The task in this exercise is to find the biaxial strain in the (010) plane that brings the strain normal to the plane of LaLuTaNbO8 (P2) to 0.99 %, to within 0.20 %, using r2SCAN as implemented in VASP. Calculations are available only at the following settings: -2, -1, +1 and +2 %.

To start, we try +1 %, which gives −1.11 %. The value so far is too low. Because a crystal that is stretched in a plane usually gets thinner across it, the next setting should lie on the side this indicates, so we try −2 %. It gives 2.13 %.

Next, a straight line through the two latest points suggests about −0.9 %. The nearest available choice, −1 %, yields 1.04 %. Since this result is within the tolerance of the target, no further run is needed.

Gathered in one place, the runs of this exercise are listed below in the sequence in which they were made.

```
strain (%)	normal strain (%)
1	-1.11
-2	2.13
-1	1.04
```